This section searches 17 crystals of space group I-4m2 for a crystal with a transverse speed of sound of 3.8 km/s, to within 0.1 km/s. Each candidate in turn is calculated in UPET 0.3.1 with PET-MAD-S 1.6+D3(BJ). As a starting point, the mean nearest-neighbour distance of each candidate is taken from earlier calculations and shown in the table.

| candidate | mean nearest-neighbour distance (Å) |
|---|---|
| Mg5Te4S | 2.69 |
| Si4GeC5 | 1.89 |
| Mg3Te2S | 2.63 |
| Zn3Te2Se | 2.55 |
| Hg7Se2S5 | 2.58 |
| Ga3In2Sb5 | 2.69 |
| Lu2ScInN4 | 2.29 |
| AlGa3In4Sb8 | 2.70 |
| ZnCd4Te4Se | 2.72 |
| In5SbAs4 | 2.65 |
| MgScSe2I | 2.66 |
| In3As2P | 2.59 |
| Mg3Te2Se | 2.68 |
| Cd3Hg2SeS4 | 2.55 |
| Si4PbC5 | 1.93 |
| GaIn2As2N | 2.33 |
| Al2BAsP2 | 2.23 |

In the search that follows, one guide is the trend seen earlier for crystals of space group I-4m2: where the mean nearest-neighbour distance is larger, the transverse speed of sound is mostly lower. For In5SbAs4, the first candidate, the calculation gives 2.0 km/s. Since the value falls short of the target, the search moves to GaIn2As2N, whose mean nearest-neighbour distance of 2.33 Å is smaller. Its result is 2.5 km/s. Being too low, the value points to a smaller mean nearest-neighbour distance. Accordingly, Al2BAsP2 (2.23 Å) is calculated next, giving 4.4 km/s. A straight line through the last two results puts the target at a mean nearest-neighbour distance of about 2.26 Å. Of the crystals left, Lu2ScInN4 comes nearest, at 2.29 Å, and gives 3.8 km/s. The crystal sought is therefore this one, found within the tolerance of the target after four runs.